# Transverse speed of sound search among crystals that contain indium

Search among 14 crystals that contain indium for a transverse speed of sound of 2.196 km/s (tolerance 0.100 km/s). Each candidate run separately, SevenNet-0 in SevenNet 0.13.0. Candidates with their mean nearest-neighbour distance, as calculated before:

```
candidate    structure  mean nearest-neighbour distance (Å)
GaIn3Sb2P2         R3m                               2.5988
InCoCu            P3m1                               2.5713
InN          rock salt                               2.3555
AlIn2SbAs2        P3m1                               2.6046
Sc3In2N5        I4/mmm                               2.2709
Al3GaIn6P10         C2                               2.4811
YInCd2O5      P6_3/mmc                               2.2017
In4SbP3           Amm2                               2.6142
Sc2GaInO6           R3                               2.0391
ScInN2           P-4m2                               2.1319
In6AsP5           C222                               2.5839
In6SbAs4P           Cm                               2.6521
InCu4Au          F-43m                               2.6222
Sc3Al2InN6          Cm                               2.1419
```

Previous results for crystals that contain indium: larger mean nearest-neighbour distance, mostly lower transverse speed of sound. Used to order the candidates. The first candidate, Al3GaIn6P10, gives 2.706 km/s. Above target. The next candidate, AlIn2SbAs2, has a larger mean nearest-neighbour distance of 2.6046 Å and returns 1.807 km/s. Linear estimate puts the mean nearest-neighbour distance at about 2.5512 Å, so InCoCu (2.5713 Å) is next. It gives 2.139 km/s. That meets the target of 2.196 km/s, so this crystal is the one looked for. Stopped after three runs.